## Search among gallium-doped crystals for a given maximum gap near the Fermi level

Task: among 9 gallium-doped crystals, find one with a maximum gap near the Fermi level of 2.678 eV (tolerance 0.200 eV). Method: PBEsol, in Quantum ESPRESSO 7.5, one candidate per run. For each candidate, the distance to the site's neighbours is already available from earlier calculations:

| candidate | crystal structure | defect | mean distance to neighbours (Å) |
|---|---|---|---|
| Si2PbC3 | P3m1 | Ga-doped, cell of 36 atoms | 2.07 |
| Zn2Cd2SeS3 | Cm | Ga-doped, cell of 32 atoms | 2.42 |
| Si3GeO8 | C2 | Ga-doped, cell of 24 atoms | 1.83 |
| AlF3 | R-3c | Ga-doped, cell of 32 atoms | 1.88 |
| CaSiSnO5 | C2/c | Ga-doped, cell of 32 atoms | 1.84 |
| HfGeO4 | Cmmm | Ga-doped, −0.8% biaxial strain in the (010) plane, cell of 24 atoms | 1.99 |
| SiGeO4 | Cmmm | Ga-doped, +1% biaxial strain in the (001) plane, cell of 24 atoms | 1.94 |
| ZnIn2Se4 | I-4 | Ga-doped, +0.75% biaxial strain in the (001) plane, cell of 35 atoms | 2.46 |
| Si4SnC5 | P3m1 | Ga-doped, cell of 30 atoms | 2.04 |

Earlier results for gallium-doped crystals show that those with a larger distance to the site's neighbours mostly have a smaller maximum gap near the Fermi level. This guides the choice among the candidates.

For Ga-doped HfGeO4, the first candidate, the maximum gap near the Fermi level is 2.208 eV. Too low. Next candidate, smaller in distance to the site's neighbours: Ga-doped AlF3 (1.88 Å), with 6.984 eV. The last two results, joined by a straight line, place the target near a distance to the site's neighbours of 1.98 Å. Ga-doped SiGeO4, with 1.94 Å, comes nearest and gives 2.811 eV. This meets the target of 2.678 eV, so the search ends with this crystal.